Which of 12 crystals that contain indium has an elastic constant C33 of 360 GPa, to within 10 GPa? To answer this, the elastic constant C33 is calculated for individual candidates in turn, using PET-OMAD-S+D3(BJ) in UPET. The table below lists the formation energy of each candidate, as known from earlier calculations.

| candidate | structure | formation energy (eV/atom) |
|---|---|---|
| InAs | wurtzite | -0.12 |
| GaInB2N4 | P-42m | -0.41 |
| In4GeSb2Te | I-42m | -0.01 |
| AlGaIn4N6 | P3m1 | -0.34 |
| LuInN2 | I4_1/amd | -0.85 |
| Sc2GaIn2N5 | R3m | -0.89 |
| YSc2InN4 | P4mm | -1.55 |
| Ga4InSb5 | I-4m2 | -0.04 |
| Al2InSbAs2 | I-4m2 | -0.16 |
| In7Sb2As5 | R3m | -0.07 |
| Ga4InP5 | I-4m2 | -0.32 |
| Ga5In2P7 | R3m | -0.29 |

Earlier results for crystals that contain indium show that those with a higher formation energy mostly have a lower elastic constant C33. This guides the choice of the next candidate.

The first candidate is InAs, whose elastic constant C33 comes out as 106 GPa. The result lies below the target, so LuInN2 is taken next because of its lower formation energy of -0.85 eV/atom. It gives 364 GPa. This is the crystal that was sought, and the search ends.